**Locating a crystal with a specified onset of strong absorption among crystals that contain oxygen**

Among 12 crystals that contain oxygen, we look for one whose onset of strong absorption lies within 0.20 eV of 3.63 eV. The calculations use VASP 6.6.1 at the mBJ level, one candidate at a time. Structural relaxation was carried out separately, using HSE06, before the properties were calculated.

For reference, the table below lists the minimum direct gap of every candidate, taken from earlier calculations.

```
candidate	structure	minimum direct gap (eV)
MgSiO3	R-3	8.312
ZrGeO3	cubic perovskite	2.593
HfGeO3	cubic perovskite	2.643
TiGeO3	cubic perovskite	2.709
SrSnO3	I4/mcm	3.511
LaInO3	cubic perovskite	1.810
Sc2Ge2O7	C2/m	5.880
GeSnO3	cubic perovskite	3.231
Ta2O5	C2/m	4.724
LaYO3	cubic perovskite	1.895
SiGeO4	I-4	7.788
Mg5ZnO6	P-6m2	4.630
```

In earlier results for crystals that contain oxygen, crystals whose minimum direct gap is larger mostly have an onset of strong absorption that is higher as well. This trend steers the search.

First, SrSnO3 is calculated, giving 5.19 eV. Since the value is too high, LaYO3 is tried next because of its smaller minimum direct gap of 1.895 eV. Its result is 2.20 eV. From the last two results, a linear estimate places the target at about 2.668 eV in minimum direct gap. Among those left, HfGeO3 is nearest, with 2.643 eV, and returns 3.30 eV. A straight line through the last two results puts the target at a minimum direct gap of about 2.867 eV. Of the remaining candidates, TiGeO3 comes closest (2.709 eV), and it gives 3.61 eV. The value is close enough to 3.63 eV, so this is the crystal required.